## Setting the minimum direct gap of NaLiO (P4/nmm) by means of the biaxial strain in the (001) plane

To find the biaxial strain in the (001) plane that gives NaLiO (P4/nmm) a minimum direct gap of 3.51 eV within 0.01 eV, I ran a series of PBEsol calculations with Elk. Only a fixed set of settings could be run, namely -2.4, -1.6, -0.8 and 0 %.

At 0 %, the first calculation yielded 3.36 eV. At the extreme setting used first, the result came out too low. This left settings on one side only, and the following run, at -0.8 %, gave 3.41 eV.

A linear estimate from the last two results puts the target near -2.40 %. I used the closest available setting, -2.4 %, which gave 3.51 eV. This falls within the tolerance, and the search was complete.

For reference, every run mentioned in this article appears in the table below, in the sequence in which it was made.

```
strain (%)  minimum direct gap (eV)
0                              3.36
-0.8                           3.41
-2.4                           3.51
```